The aim of this part of the work was to locate the share of Cu replaced by Ag for which the extinction coefficient at 589 nm of ZrZnCu2Se4 (I-42m) equals 1.574 within a tolerance of 0.040. The calculations were carried out with PBEsol in VASP 6.6.1. Since runs are possible only at 0, 25, 50, 75 and 100 %, the answer is restricted to these values.

At 100 %, the initial run gives 0.727.

The opening run used an extreme setting and fell short of the target. This left settings on only one side to test, so 50 % was tried next and yielded 1.304.

Drawing a straight line through the last two points suggests that the target is reached at roughly 27 %. At the nearest available setting, 25 %, the calculation yields 1.409.

The direction of the last step was correct, but its size was insufficient. A run further along, at 0 %, gives 1.578.

This is close enough to the target of 1.574 to fall within the tolerance, which ended the search.

If one interpolates between the runs, the target of exactly 1.574 is reached near 0.6 %.

All calculations referred to in the preceding paragraphs are gathered in the table below, listed chronologically.

| share replaced (%) | extinction coefficient at 589 nm |
|---|---|
| 100 | 0.727 |
| 50 | 1.304 |
| 25 | 1.409 |
| 0 | 1.578 |